We look for the strain along [001] under uniaxial stress that gives BaSnP2O8 (C2/m) a volume per atom of 14.10 Å³, within 0.01 Å³. Each run is an r2SCAN+D3(BJ)-ATM calculation in the unnamed plane-wave code. Pick the setting from this list: 0, +0.8, +1.6 and +2.4 %. Other values cannot be run.

The search starts at 0 %, with a result of 14.02 Å³. The value so far is too low. Since stretching a crystal usually gives it more volume, we move to +1.6 %. It gives 14.17 Å³.

From the last two runs, a straight line points to about +0.85 %. We use +0.8 %, the nearest available setting. The result is 14.10 Å³. We are close enough to 14.10 Å³ now, so we stop. In total we made three runs.